# Crystals of space group Pa-3: selection by Debye temperature

The aim is to find, among 12 crystals of space group Pa-3, one with a Debye temperature of 761.69 K to within 20.00 K. Candidates are calculated one after another using PBEsol in VASP.

The following table lists the mean nearest-neighbour distance of each candidate, known from earlier calculations.

```
candidate,mean nearest-neighbour distance (Å)
PtTe2,2.71
RhSe2,2.48
AuSb2,2.77
TiO2,1.98
RhTe2,2.65
PdTe2,2.72
PdSe2,2.49
RhS2,2.30
CdTe2,2.84
AlAs,2.43
PtSb2,2.68
FeS2,2.19
```

Earlier results for crystals of space group Pa-3 show that those with a larger mean nearest-neighbour distance mostly have a lower Debye temperature, and this guides the choice.

1. The first candidate is RhTe2, with a calculated Debye temperature of 299.37 K.
2. This is too low, so a crystal with a smaller mean nearest-neighbour distance comes next: TiO2, whose mean nearest-neighbour distance is 1.98 Å. It gives 754.80 K.

That crystal meets the target of 761.69 K, and the search stops here.